**The biaxial strain in the (0001) plane needed for a target mean nearest-neighbour distance in ZrHfSe4 (P-3m1)**

The question for this entry: at which biaxial strain in the (0001) plane does the mean nearest-neighbour distance of ZrHfSe4 (P-3m1) reach 2.6949 Å, within 0.0008 Å? We answer it with PET-OMat-S+D3(BJ) calculations in UPET 0.3.1. Only 0, +0.75, +1.5 and +2.25 % are available as settings for a run.

At +0.75 % the result is 2.6833 Å. The value so far is too low. Since stretching a crystal usually moves its atoms apart, the next setting to try is +2.25 %, which gives 2.6944 Å. This is within the tolerance, and the search is complete after two runs.